## Screening crystals that contain manganese by minimum optical phonon frequency

Among 12 crystals that contain manganese, I looked for one with a minimum optical phonon frequency of 54.01 cm⁻¹ to within 5.00 cm⁻¹, running PET-OMat-S in UPET on one candidate after the other. For each candidate, the bulk modulus from earlier calculations is as follows.

```
candidate            bulk modulus (GPa)
MnCu7Sb4 (Amm2)                    93.3
MnFe2CoB2 (Cm)                    181.1
ZrMn6Al3As3 (P-6m2)               136.8
HfMnP (P4/nmm)                    194.1
Mn4C (Pm-3m)                      226.0
MnNiC2O6 (R-3)                    109.4
SrMnFeAsO6 (R3)                    94.3
Mn3Co3Ni2N2 (Pmmm)                125.4
Mn2AlBi (Pmn2_1)                   52.0
Nb2MnFe (P4/mmm)                  187.3
TiMnAlPt (F-43m)                  190.8
MnFeP2 (Pmn2_1)                   177.4
```

Among crystals that contain manganese, a higher bulk modulus has mostly gone with a higher minimum optical phonon frequency in earlier results, so the next candidate is chosen accordingly.

I started with ZrMn6Al3As3 and got a minimum optical phonon frequency of 105.17 cm⁻¹. To bring the value down, the next candidate has a lower bulk modulus: MnCu7Sb4 (93.3 GPa). The result is 57.40 cm⁻¹. That result is within the tolerance of the target, so this is the crystal the search was after.